We want to know the biaxial strain in the (10-10) plane for which the strain normal to the plane of Al3Cu2 (P-3m1) comes to −1.208 % within 0.100 %. Calculations with PBEsol, carried out in SIESTA 5.4.2, will tell us. Keep in mind that runs are available only at -1.6, -0.8, +0.8 and +1.6 %, so the answer has to be one of these values.

A first run at −1.6 % gives a value of 1.682 %.

Since the value is too high and a crystal that is stretched in a plane usually gets thinner across it, there is no need to test settings on the other side. The next run, at +0.8 %, produces −0.672 %.

A linear estimate from the last two runs puts the target at roughly +1.35 %. The nearest setting available is +1.6 %, which gives −1.257 %.

This meets the target of −1.208 % within the tolerance, and the search is complete.